### Screening crystals that contain sulfur for a target formation energy

This section reports on a search among 11 crystals that contain sulfur for one with a formation energy of −0.4436 eV/atom, with a tolerance of 0.0600 eV/atom. Each candidate is calculated in turn with PBE in VASP 6.6.1.

The table below gives the known mean atomic mass for every candidate.

| candidate | structure | mean atomic mass (u) |
|---|---|---|
| RbOs2S6 | Fd-3m | 73 |
| Zn4Hg4Te4SeS3 | Pm | 109 |
| Al2GaTe2S2 | Pm | 63 |
| Lu3ZrS4 | Pm-3m | 93 |
| Hg2TeS | P3m1 | 140 |
| Sc2Ge2Te3S2 | Cm | 76 |
| NaNbCrS4 | P2/m | 42 |
| HgPbSeS | R3m | 130 |
| Mg4Te2SeS | P4/mmm | 58 |
| ZnS | R3m | 49 |
| Mg4Al6SO12 | I-43m | 21 |

Among crystals that contain sulfur, earlier results indicate that a higher mean atomic mass mostly goes with a higher formation energy. The selection of candidates is guided accordingly.

The search started from RbOs2S6, for which the calculated formation energy is −0.0820 eV/atom. Since the value exceeds the target, the next candidate was chosen with a lower mean atomic mass. This is Mg4Te2SeS, at 58 u, and the result was −0.9806 eV/atom. From a linear estimate through the last two points, a mean atomic mass of about 67 u is expected to meet the target. Al2GaTe2S2, with 63 u, lies closest, and it gave −0.4840 eV/atom. This crystal meets the requirement, and the search is accordingly closed.